Searching crystals of space group P-43m for a wanted transverse speed of sound

To find which of 15 crystals of space group P-43m has a transverse speed of sound of 5.6 km/s, within 0.2 km/s, we run LDA calculations in CP2K on one candidate at a time.

Each candidate's mean nearest-neighbour distance is known from earlier calculations and is shown below.

```
candidate	mean nearest-neighbour distance (Å)
Ga4P3N	2.144
B4As3N	1.818
Ge3Sn5	2.639
Hg4TeS3	2.573
In4SbAs3	2.651
Ga4AsP3	2.356
Hg3PbSe4	2.676
Sc3AlN4	1.980
Si7Sn	2.373
Cd3HgTe4	2.795
In4Sb3P	2.663
Si3Ge4Sn	2.414
B4P3N	1.771
Al4SbAs3	2.477
In3BN4	1.820
```

For crystals of space group P-43m, earlier results suggest that the transverse speed of sound is mostly lower when the mean nearest-neighbour distance is larger. We let this guide the search. First comes Hg4TeS3: 1.3 km/s. The result is below the target, so we move to a smaller mean nearest-neighbour distance. The crystal B4P3N, at 1.771 Å, gives 7.8 km/s. A linear estimate from the last two results points to a mean nearest-neighbour distance near 2.042 Å. The closest remaining candidate is Sc3AlN4, at 1.980 Å, which gives 3.8 km/s. Draw a straight line through the last two results: it reaches the target at a mean nearest-neighbour distance of about 1.886 Å. Among those left, In3BN4 with 1.820 Å is nearest. Its result is 3.5 km/s. This is a step in the wrong direction: In3BN4 breaks the rule of thumb. More than mean nearest-neighbour distance matters here, and we keep looking. Since the value is too low, the next candidate has a smaller mean nearest-neighbour distance: B4As3N with 1.818 Å, giving 5.5 km/s. So this is the crystal we wanted, found after five runs.